## Target maximum gap near the Fermi level in point defects in crystals that contain silicon: a candidate search

The question is which of 9 point defects in crystals that contain silicon has a maximum gap near the Fermi level of 0.998 eV, within 0.100 eV. The maximum gap near the Fermi level is calculated for one candidate at a time with PBEsol in VASP 6.6.1.

For each candidate, distance to the site's neighbours is already known from earlier calculations and is listed here:

```
candidate  crystal structure                      defect  mean distance to neighbours (Å)
ZrSiC2                   R3m                      25% Sb                            2.156
Mg2SiGeN4                 Pc   O-doped, cell of 32 atoms                            2.003
SiSn3C4                P-43m   P-doped, cell of 32 atoms                            2.413
SiGe2SnO8                 C2  Al-doped, cell of 24 atoms                            1.751
SiO2                P4_12_12                     12.5% B                            1.455
SiPbC2                 P-4m2  Sb-doped, cell of 32 atoms                            2.148
HfSiSn2O8               Cmmm   N-doped, cell of 24 atoms                            1.868
BeSiAs2                I-42d  Se-doped, cell of 32 atoms                            2.372
Si7Ge                   Pmm2   P-doped, cell of 32 atoms                            2.332
```

Earlier results for point defects in crystals that contain silicon indicate that those with a larger distance to the site's neighbours mostly have a smaller maximum gap near the Fermi level, and the choice was guided by this.

A first calculation for ZrSiC2 with 25% Sb yields 0.328 eV.

As the result is below the target, O-doped Mg2SiGeN4 was chosen next for its smaller distance to the site's neighbours (2.003 Å). This gives 2.184 eV.

A linear estimate from the last two results places the target near a distance to the site's neighbours of 2.101 Å. The closest remaining candidate is Sb-doped SiPbC2, at 2.148 Å, which gives 0.950 eV.

With the target of 0.998 eV matched within tolerance, the search ends at this crystal after three runs.